I searched 9 crystals that contain scandium for one with an elastic constant C12 of 68 GPa, allowing 3 GPa either way. The elastic constant C12 of each candidate came from a separate SevenNet-l3i5 calculation in SevenNet.

Earlier calculations give the mean nearest-neighbour distance for every candidate, listed here:

| candidate | structure | mean nearest-neighbour distance (Å) |
|---|---|---|
| ScBN2 | P3m1 | 1.6860 |
| ScCu2IN2 | I-4m2 | 2.1744 |
| ScAlN2 | P3m1 | 1.9467 |
| ScGa2InO6 | P-3m1 | 2.0013 |
| Sc2AlN3 | I4/mmm | 2.0934 |
| Sc3AgAs2Se2 | P-4m2 | 2.6341 |
| ScAlGaInS6 | R3 | 2.4573 |
| Y2ScInN4 | I4/mmm | 2.3464 |
| Ba2ScHfO6 | Fm-3m | 2.2700 |

The choice is guided by earlier results for crystals that contain scandium: in those, a larger mean nearest-neighbour distance mostly came with a lower elastic constant C12. The first candidate is Y2ScInN4, and its elastic constant C12 comes out at 96 GPa. Too high, so the next choice is a crystal whose mean nearest-neighbour distance is larger. That is ScAlGaInS6, at 2.4573 Å, and it comes out at 68 GPa. This crystal is the answer, since its result is within the tolerance of the target.